The task is to find, among 9 crystals that contain tin, one whose Debye temperature is 422.98 K to within 10.00 K. Each candidate is calculated separately with PBEsol in the unnamed plane-wave code.

We begin from earlier calculations, which give the following volume per atom for the candidates.

```json
[
  {"candidate": "PdPtSn2 (P-3m1)", "volume per atom (Å³)": 19.90},
  {"candidate": "Sn6Te5Se (C2/m)", "volume per atom (Å³)": 30.27},
  {"candidate": "Cu3Ag3Sn2 (P-6m2)", "volume per atom (Å³)": 16.14},
  {"candidate": "NiCu2Sn (Amm2)", "volume per atom (Å³)": 13.27},
  {"candidate": "Hg2GeSnAs4 (I-4)", "volume per atom (Å³)": 26.60},
  {"candidate": "Al2Ga2SnO8 (C2/m)", "volume per atom (Å³)": 11.21},
  {"candidate": "CaAu2Sn2 (C2/m)", "volume per atom (Å³)": 23.95},
  {"candidate": "SiGe2SnO8 (Immm)", "volume per atom (Å³)": 9.73},
  {"candidate": "Sr4TiSnO8 (C2/m)", "volume per atom (Å³)": 14.04}
]
```

For crystals that contain tin, earlier results show that volume per atom and Debye temperature mostly move in opposite directions: a larger volume per atom usually means a lower Debye temperature. The choice follows from this. The search starts with CaAu2Sn2, which gives 166.79 K. The value falls short of the target, which points to a crystal with a smaller volume per atom. Sr4TiSnO8 has 14.04 Å³, and its calculation gives 479.17 K. A linear estimate based on the last two results points to a volume per atom of about 15.82 Å³. We take Cu3Ag3Sn2, whose volume per atom of 16.14 Å³ is closest among those left, and get 251.81 K. To summarize the outcome: the wanted crystal should have a volume per atom between 14.04 Å³ and 16.14 Å³, judging by the results and by the rule used throughout. None of the untried candidates lies there, so the search stops without a match. For reference, the closest value is 479.17 K, found for Sr4TiSnO8.